Using the unnamed code at the HSE06+D4 level, we search for the thickness of a film with (110) faces at which SrCaSbI (P4/mmm) attains an electron affinity of 2.960 eV, to within 0.008 eV. Prior to these calculations, all structures were relaxed using PBEsol. The settings considered here are limited to 6.6, 9.9, 13.2 and 16.5 Å.

Starting at 6.6 Å, we obtain 2.775 eV. Because the first run, performed at the limiting setting, fell short of the target, the search is confined to one side, and 9.9 Å is evaluated next, yielding 2.811 eV. The last step went the right way but stopped short of the target, so 13.2 Å is tried next, returning 2.942 eV. The last step moved in the right direction but not far enough, so the next run is at 16.5 Å, further along. It gives 2.962 eV. Agreement with 2.960 eV is thus achieved within the tolerance, concluding the search after four runs.